## Strain along [11-20] under uniaxial stress as a handle on the band gap of GaIn3Se4 (P3m1)

Let's find, for GaIn3Se4 (P3m1), the strain along [11-20] under uniaxial stress at which the band gap is 0.40 eV, allowing 0.01 eV either way. The calculations are done with PBE+D3(BJ) in GPAW. Our options for the calculation are -1, 0, +1 and +2 %. Any answer has to be one of these.

The first run, at 0 %, gives 0.33 eV. This falls short of the target. One result alone doesn't tell us which way to go, so a second run at +2 % follows and gives 0.20 eV. From a linear estimate based on the last two runs, the target should be near −1.1 %, so the next run is at −1 %, the nearest available, giving 0.39 eV. Here the result is inside the tolerance, and the search is done after three runs.